For GeSnTeSe (Pm), the pressure is sought at which the lattice parameter b comes to 4.145 Å (within 0.002 Å). The runs use rev-vdW-DF2 in VASP 6.6.1. Only the settings 0, 0.5, 1 and 1.5 GPa are available for runs.

Starting at 0 GPa, the result is 4.171 Å. So far the value is too high, and pressure usually shortens the lattice parameters. Hence the next run uses 1 GPa. Result: 4.149 Å. Not far enough yet. At 1.5 GPa, further in the same direction, the result is 4.139 Å. The target 4.145 Å lies between the results of the neighbouring settings 1 GPa and 1.5 GPa, yet both miss the tolerance. Closest: 1 GPa, giving 4.149 Å. Linear interpolation puts the target at about 1.20 GPa.